A wanted minimum direct gap within a set of crystals that contain germanium

Here we search 12 crystals that contain germanium for a minimum direct gap of 8.177 eV within 0.300 eV. We run G0W0@PBE calculations in VASP, one candidate after the other. Keep in mind that the structures were not relaxed with the same method: the relaxation was done with r2SCAN.

Here are the candidates together with their known mean atomic mass.

| candidate | structure | mean atomic mass (u) |
|---|---|---|
| HfGe | zinc blende | 126 |
| ZrGe3O8 | P-4m2 | 36 |
| SiGe3O8 | C2 | 31 |
| Si3GeO8 | C2 | 24 |
| SiGe3O8 | C2/m | 31 |
| ZrSi2GeO8 | P-1 | 29 |
| SiGe | P-6m2 | 50 |
| GeSnSeS | R3m | 76 |
| Y2SiGeO7 | Cm | 36 |
| GeSnO4 | C2 | 43 |
| CdGe2SnO7 | C2 | 44 |
| SiGe | Pmma | 50 |

For crystals that contain germanium, earlier results give a useful rule: the mean atomic mass and the minimum direct gap mostly move in opposite directions, so a higher mean atomic mass points to a smaller minimum direct gap. We let this guide the search. We start with SiGe3O8 (C2). Its minimum direct gap is 6.734 eV. Since we are below the target, we move to a lower mean atomic mass. The candidate is Si3GeO8 (24 u), and it gives 8.167 eV. This crystal is the one we were looking for, since its result lies within the tolerance of the target.